Exercise: at which biaxial strain in the (001) plane does the strain normal to the plane of BaZr2PbO6 (I4mm) reach -1.00 %, within 0.10 %? Calculations with PET-OMAD-S in UPET answer this. The search is restricted to -1.6, -0.8, +0.8 and +1.6 %, since no other settings can be run.

A first run at -0.8 % yields 0.70 %. The value is too high. We know that a crystal that is stretched in a plane usually gets thinner across it, so +1.6 % is the setting to try, and it yields -1.05 %. This lies within the tolerance, so the search ends after two runs. By interpolating between runs, the value -1.00 % itself falls at about +1.531 %.